Using PBE in VASP 6.6.1, we searched for the shear strain between [110] and [001] at which the mean nearest-neighbour distance of TaCo2Ru (P4/mmm) came to 2.6009 Å, within 0.0030 Å. We were able to run the calculations at 0, +1.8, +3.6 and +5.4 % and at no other settings.

The first setting tried was 0 %, and the result was 2.6353 Å. With the first result too high at the outermost setting, only one direction was left to search. I then ran +3.6 %, and it gave 2.6018 Å. Since this lay within the tolerance, no further runs were needed, and two runs had been made in total.